Which pressure gives MgZn2O3 (P6_3mc) the band gap we want?

Here the task is to tune the pressure until the band gap of MgZn2O3 (P6_3mc) is 3.192 eV, within 0.010 eV. The runs are done with HSE06@PBE in GPAW. For the geometry, we used structures that had already been relaxed with r2SCAN. You can only run the calculation at the following settings: 0, 3, 6 and 12 GPa.

We start at 6 GPa and get 3.317 eV. Too high so far. Since one run says nothing about the direction, we add a run at 12 GPa. It gives 3.424 eV. From a straight line through the last two points, the target should lie near −1.0 GPa. The closest setting we can use is 0 GPa, and there the result is 3.189 eV. The result is within the tolerance, and the search is finished after three runs.